For 13 crystals of space group Fm-3m I look for a density of 12.47 g/cm³, allowing 0.40 g/cm³. The density is calculated in VASP 6.6.1 with PBE, one candidate after another.

The table below gives the known mean atomic mass of all candidates.

```
candidate,mean atomic mass (u)
Mg,24.30
KInW2O6,61.76
Ti7W,64.86
Rb2ZnGaC6N6,28.88
AuSi3,70.31
Cu3H,47.91
MoP3,47.22
MgTl2PtC6N6,49.02
GaIr3,161.60
WB12,24.12
CsAs3,89.42
WMo3,117.92
V3F,42.96
```

Earlier results for crystals of space group Fm-3m show that those with a higher mean atomic mass mostly have a higher density, and I use this to guide the choice. I start with CsAs3 and obtain 5.61 g/cm³. Too low. I therefore pick GaIr3, whose mean atomic mass is higher at 161.60 u, and obtain 18.03 g/cm³. A linear estimate from the last two results places the target near a mean atomic mass of 129.29 u. The closest remaining candidate is WMo3 (117.92 u). It gives 12.31 g/cm³. So this is the crystal the search was meant to find.